### Setting the share of V replaced by Nb to obtain a target density of states near the Fermi level for V3Ni (Pm-3n)

The task is to find the share of V replaced by Nb at which V3Ni (Pm-3n) has a density of states near the Fermi level of 1.183 states/eV per atom, to within 0.009 states/eV per atom, using calculations with r2SCAN in the unnamed code. The set of possible settings is fixed: runs can be made at 0, 16.7, 66.7, 83.3 and 100 %, but not at any other value.

At 16.7 %, where we start, the calculation gives 1.254 states/eV per atom. This is too high, and from a single run we cannot tell which way to go, so we make a second run at 83.3 %. It gives 1.146 states/eV per atom. A straight line through the last two runs reaches the target at about 60 %. The nearest available setting is 66.7 %, and it gives 1.189 states/eV per atom. This meets the target of 1.183 states/eV per atom within the tolerance, and the search is complete.